We look for a crystal among 12 crystals of three elements whose elastic constant C44 is 105.8 GPa, to within 4.0 GPa. Each candidate is calculated separately with RPBE, using SIESTA.

The table below lists the volume per atom of each candidate, known from earlier calculations.

| candidate | structure | volume per atom (Å³) |
|---|---|---|
| HfNbC2 | P4/mmm | 12.068 |
| LaSc3O6 | R3 | 13.298 |
| CdPb2S3 | P-3m1 | 26.020 |
| CdPb2Se3 | P-3m1 | 29.291 |
| Sr2LaIn | Heusler | 40.205 |
| SrTiO3 | cubic perovskite | 12.474 |
| TiAlRu2 | Heusler | 14.389 |
| ZrSnO3 | cubic perovskite | 14.821 |
| BaAuBi | P6_3/mmc | 35.147 |
| MgGeN2 | P3m1 | 12.915 |
| Al4CoPt | I422 | 15.511 |
| CdGeN2 | P3m1 | 14.768 |

Previous results for crystals of three elements suggest a rule we can use here: a larger volume per atom mostly comes with a lower elastic constant C44. We pick candidates accordingly.

We begin with HfNbC2. Result: 176.2 GPa.

The value exceeds the target. A candidate with a larger volume per atom is CdPb2S3 (26.020 Å³), and its result is 28.3 GPa.

The last two results, on a straight line, point to a volume per atom of roughly 18.709 Å³. Among those left, Al4CoPt is closest (15.511 Å³). Result: 44.2 GPa.

The result is below the target. We therefore choose a candidate with a smaller volume per atom, namely SrTiO3 (12.474 Å³), and obtain 106.1 GPa.

That meets the target of 105.8 GPa, so the search stops with this crystal.